Finding the pressure at which Mg2TiGeO6 (R3) has a given volume per atom

We want the volume per atom of Mg2TiGeO6 (R3) to be 9.57 Å³, within 0.05 Å³. The question is which pressure gives this. Calculations with PET-OMat-S in UPET answer it. A calculation is possible at 0, 5, 10, 15 and 20 GPa, but at no other setting.

First, a run at 20 GPa. This gives 9.34 Å³.

The value so far is too low. We know that pressure lowers the volume per atom. So the next setting is 15 GPa, on the side this points to. It gives 9.55 Å³. The result lies within the tolerance. We are done after two runs.